### Screening films that contain cobalt for one particular density of states near the Fermi level

Among 12 films that contain cobalt, we look for a density of states near the Fermi level of 0.633 states/eV per atom, within 0.040 states/eV per atom. Calculations with PBE in Quantum ESPRESSO 7.5 handle one candidate at a time. Previous work has computed the mean nearest-neighbour distance for each candidate. The table collects these values.

| candidate | crystal structure | film | mean nearest-neighbour distance (Å) |
|---|---|---|---|
| AlCo2Ru2(001) | – | 7 Å, Co at the surface | 2.534 |
| CoAs(001) | Pnma | 11.7 Å | 2.321 |
| Zr2CoP(010) | P2_1/m | 3.6 Å | 2.372 |
| CoPdAs(010) | Pnma | 5.5 Å | 2.385 |
| YCo2B2(101) | I4/mmm | 10.0 Å | 2.134 |
| FeCo(110) | CsCl type | 16.1 Å | 2.439 |
| Fe3Co2Ni(110) | P4/mmm | 4.1 Å | 2.373 |
| CoNi3Pt2(100) | – | 13 Å, Pt at the surface | 2.536 |
| MnCoAs2(100) | Pmn2_1 | 6.9 Å | 2.335 |
| Fe2CoNi(100) | I-4m2 | 3.5 Å | 2.362 |
| VCoP2(11-20) | P6_3/mmc | 4.9 Å | 2.226 |
| Fe2Co(001) | Fmmm | 12.1 Å | 2.435 |

For films that contain cobalt, the mean nearest-neighbour distance and the density of states near the Fermi level tend to rise together. Earlier results show that a larger mean nearest-neighbour distance mostly means a higher density of states near the Fermi level. The search follows that hint.

First up is Fe2Co(001), with a result of 0.747 states/eV per atom. That is too high, so the next candidate should have a smaller mean nearest-neighbour distance. The choice is CoPdAs(010), whose mean nearest-neighbour distance is 2.385 Å. It gives 0.767 states/eV per atom. Against expectation, the result for CoPdAs(010) drifts away from the target. So the mean nearest-neighbour distance is only part of the picture. The search carries on. With the value above the target, a candidate with a smaller mean nearest-neighbour distance is needed, and MnCoAs2(100) (2.335 Å) gives 0.601 states/eV per atom. This crystal matches 0.633 states/eV per atom closely enough. The search is over.